We seek the share of P replaced by N at which Al3Ga2InP6 (Cm) attains a mean nearest-neighbour distance of 1.93 Å to within 0.02 Å, determining it through PBE calculations in SIESTA. Only the settings 0, 16.7, 66.7, 83.3 and 100 % are accessible to the calculations, which restricts the comparison to these points.

A calculation at 16.7 % provides the starting value of 2.26 Å. This value is too high, and since a single run cannot show which direction to take, a second run is made at 66.7 %, giving 2.05 Å.

A straight line through the last two runs reaches the target at about 95 %, and the nearest available setting, 100 %, gives 1.94 Å. The result is therefore close enough to the target, and the search concluded after three runs.